## Ge7C (P-43m): biaxial strain in the (111) plane required for a target in-plane stress

The biaxial strain in the (111) plane is sought at which Ge7C (P-43m) has an in-plane stress of 2.709 GPa, within 0.300 GPa, using calculations with PBEsol in CP2K 2026.2. No settings other than -1.6, -0.8, +0.8 and +1.6 % were accessible to the calculations.

Starting at -0.8 %, the result is -1.416 GPa. Since more stretching needs more tensile stress and the present value is too low, +1.6 % is the natural next setting. It yields 2.499 GPa. The result meets the target of 2.709 GPa within the tolerance, so the search stops here.